Calculations with PET-MAD-S 1.6+D3(BJ) in UPET are used to establish the biaxial strain in the (0001) plane that gives AlGa3Sb3As (R3m) a density of 5.086 g/cm³, to within 0.020 g/cm³. Only the settings -1.5, 0, +1.5 and +3 % can be used for runs.

Starting at 0 %, the calculation yields 5.219 g/cm³. Because stretching a crystal usually lowers its density, a value that is too high indicates on which side the search should continue. Accordingly, +1.5 % is tried next, and 5.099 g/cm³ is obtained. The result agrees with the target, 5.086 g/cm³, to within the tolerance. The search is therefore stopped.